This search goes through 11 crystals of space group C2/m to find one with a mean nearest-neighbour distance of 2.034 Å within 0.040 Å. The calculations use PBEsol in VASP, one crystal at a time. The following table lists the candidates together with their known mean atomic mass.

| candidate | mean atomic mass (u) |
|---|---|
| Ca4CoNiO6 | 31.2 |
| Cu3BiTe4 | 113.8 |
| Ba2NdNbO6 | 60.8 |
| In5Sn | 115.5 |
| Hf3Ti2NbN6 | 67.3 |
| Zr3MoC4 | 52.2 |
| Na2Ag4S3 | 63.7 |
| AlCo2CuO4 | 34.0 |
| HfSiO4 | 45.1 |
| Al5Ga | 34.1 |
| TaNb4As5 | 92.7 |

Since earlier results for crystals of space group C2/m show that a higher mean atomic mass mostly goes with a larger mean nearest-neighbour distance, the mean atomic mass serves as a guide in this search.

A first calculation, for Hf3Ti2NbN6, yields 2.169 Å. This is too high, so a crystal with a lower mean atomic mass is next: Ba2NdNbO6, whose mean atomic mass is 60.8 u. It gives 2.162 Å. The result lies above the target. We therefore move to a lower mean atomic mass and calculate Zr3MoC4 (52.2 u), which yields 2.250 Å. For Zr3MoC4 the value moved the wrong way, which shows that the mean atomic mass is not the only factor. The search continues from here. Since the value is too high, the next candidate is Al5Ga, with a lower mean atomic mass of 34.1 u. Its result is 2.791 Å. Contrary to the rule of thumb, Al5Ga lies further from the target than before. So the mean atomic mass does not decide alone, and we go on. To bring the value down, we go to a lower mean atomic mass. The candidate Ca4CoNiO6, at 31.2 u, gives 2.011 Å. The search is complete after five runs, with this crystal as the result.